## Biaxial strain in the (001) plane as a control on the strain normal to the plane of ZnGeN2 (P2_1/c)

The task was to find the biaxial strain in the (001) plane that brought the strain normal to the plane of ZnGeN2 (P2_1/c) to 1.05 %, within 0.10 %. Calculations were done with PBEsol in GPAW 26.7.0. Runs were possible only at -1.5, -0.75, +0.75 and +1.5 %.

At −0.75 %, the first result was 0.55 %. The result so far was too low. It is known that a crystal that is stretched in a plane usually gets thinner across it, so −1.5 % was chosen next and gave 1.11 %.

This met the target of 1.05 % within the tolerance after two runs in total. Interpolating between runs, exactly 1.05 % would have been reached at about −1.420 %.